**Locating the wanted mean nearest-neighbour distance among crystals of two elements**

Among 10 crystals of two elements, the workflow seeks one with a mean nearest-neighbour distance within 0.0200 Å of 2.7649 Å, calculating the mean nearest-neighbour distance with PBE in SIESTA for one candidate at a time. The mean atomic mass of each candidate is already known:

| candidate | mean atomic mass (u) |
|---|---|
| In2Cd (antifluorite) | 114.02 |
| NiMo2 (fluorite) | 83.53 |
| Hf3Si2 (P4/mbm) | 118.33 |
| SrPb (Cmcm) | 147.41 |
| ZrW2 (cubic Laves) | 152.97 |
| GaP (rock salt) | 50.35 |
| NbGe2 (P6_222) | 79.39 |
| NbRu2 (cubic Laves) | 98.35 |
| CdP2 (P4_32_12) | 58.12 |
| TaMo2 (I4/mmm) | 124.28 |

In earlier results on crystals of two elements, mean atomic masses and mean nearest-neighbour distances mostly rise together, a higher mean atomic mass going with a larger mean nearest-neighbour distance. The search relies on this.

The search starts with Hf3Si2, whose mean nearest-neighbour distance comes out as 2.6370 Å.

This is too low, so the next candidate has a higher mean atomic mass: TaMo2, with 124.28 u. It gives 2.7603 Å.

The search stops here, since this crystal matches 2.7649 Å.